This memo covers a search through 10 crystals that contain gallium for a formation energy of -2.16 eV/atom, with a tolerance of 0.04 eV/atom. I run PBEsol calculations in VASP on one candidate at a time.

The mean atomic mass is already known for every candidate and is listed below.

```json
[
  {"candidate": "Al4GaB7N12 (P3m1)", "mean atomic mass (u)": 18},
  {"candidate": "Ga6As4PN (Pmm2)", "mean atomic mass (u)": 64},
  {"candidate": "Al3Ga4As3N4 (Cm)", "mean atomic mass (u)": 46},
  {"candidate": "Ga6FeMo (C2/m)", "mean atomic mass (u)": 71},
  {"candidate": "VGaO4 (P2/c)", "mean atomic mass (u)": 31},
  {"candidate": "TbGaCd2 (Heusler)", "mean atomic mass (u)": 113},
  {"candidate": "Ga5CuSe8 (P-42m)", "mean atomic mass (u)": 75},
  {"candidate": "ZnGa6SiN8 (P-42m)", "mean atomic mass (u)": 39},
  {"candidate": "LiGa3Hg3Bi (P4mm)", "mean atomic mass (u)": 128},
  {"candidate": "Zr4AlGaC2 (P-6m2)", "mean atomic mass (u)": 61}
]
```

For crystals that contain gallium, earlier results link a higher mean atomic mass to a higher formation energy in most cases. That guided which candidate I took.

For TbGaCd2, the first candidate, I get -0.23 eV/atom. Above the target, so next comes VGaO4, whose mean atomic mass is lower at 31 u. It gives -2.18 eV/atom. That is within tolerance of the target, so this is the crystal the search was for.